Here is how I searched 14 crystals that contain hafnium for a maximum zone-centre phonon frequency without LO shift of 261.58 cm⁻¹, to within 10.00 cm⁻¹. Each candidate was calculated separately with rVV10 in the unnamed code. The table below lists the mean nearest-neighbour distance of each candidate, which I took from earlier calculations.

```
candidate	structure	mean nearest-neighbour distance (Å)
Hf2SeS3	P3m1	2.591
HfS2	Fd-3m	2.570
HfPtSe4	P2/m	2.618
HfMoS4	P-6m2	2.511
Hf3TiTe8	R-3m	2.871
HfSeS	P3m1	2.614
Hf3NbS8	P-3m1	2.536
HfTiSe2S2	P2/m	2.530
HfSnSe2S2	P3m1	2.649
HfIn2Se3	P2_1/m	2.807
ZrHfSe2S2	P3m1	2.623
Hf3SnS8	P-3m1	2.581
HfSiSnC	R3m	2.237
HfO2	CdI2 type	2.124
```

For crystals that contain hafnium, previous results suggest that a larger mean nearest-neighbour distance tends to mean a lower maximum zone-centre phonon frequency without LO shift, and I picked candidates accordingly.

1. I started with Hf3NbS8, whose maximum zone-centre phonon frequency without LO shift came out at 328.88 cm⁻¹.
2. That was too high. I tried ZrHfSe2S2 next, with a mean nearest-neighbour distance of 2.623 Å, which is larger, and found 307.24 cm⁻¹.
3. A linear estimate from the two latest results gives a mean nearest-neighbour distance near 2.807 Å. I picked HfIn2Se3, whose mean nearest-neighbour distance of 2.807 Å is closest, and found 184.06 cm⁻¹.
4. A straight line through the last two results puts the target at a mean nearest-neighbour distance of about 2.691 Å. Of the crystals left, HfSnSe2S2 comes nearest (2.649 Å), and it gave 306.24 cm⁻¹.

In short, the search is over and nothing matched. The rule behind the search, together with what I have seen so far, puts the wanted mean nearest-neighbour distance between 2.649 Å and 2.807 Å. Not one of the candidates left to try lies between those values. Across four runs, the closest I came was HfSnSe2S2, at 306.24 cm⁻¹.